### Fe3PO7 (R3m) and the biaxial strain in the (0001) plane needed for a target volume per atom

At which biaxial strain in the (0001) plane does the volume per atom of Fe3PO7 (R3m) reach 12.05 Å³, within 0.01 Å³? Calculations with PET-OMat-S in UPET answer this. We can compute the crystal only at -2.25, -1.5, -0.75 and 0 %.

The first run, at 0 %, gives 12.14 Å³. The value so far is too high. Since stretching a crystal usually gives it more volume, the next run moves to -1.5 %, which gives 11.95 Å³.

Drawing a straight line through the two latest points puts the target near -0.71 %. At -0.75 %, the nearest setting we can use, the value is 12.05 Å³. This result lies close enough to the target of 12.05 Å³, and the search ends after three runs.